The question is at which pressure the volume per atom of AgAu4Pd (P-6m2) reaches 16.15 Å³, within 0.05 Å³. Calculations with PBEsol in SIESTA are used to answer it. Only the settings 0, 3, 6, 9 and 12 GPa were available for the calculations.

Starting at 3 GPa, the calculation yielded 16.67 Å³.

It is known that pressure lowers the volume per atom. As the present value is too high, the search moved to 6 GPa, which gave 16.37 Å³.

The last two results, joined by a straight line, indicate roughly 8.2 GPa. At 9 GPa, the closest setting, the result was 16.12 Å³.

This result falls within the accepted tolerance around the target of 16.15 Å³. No further setting was tested.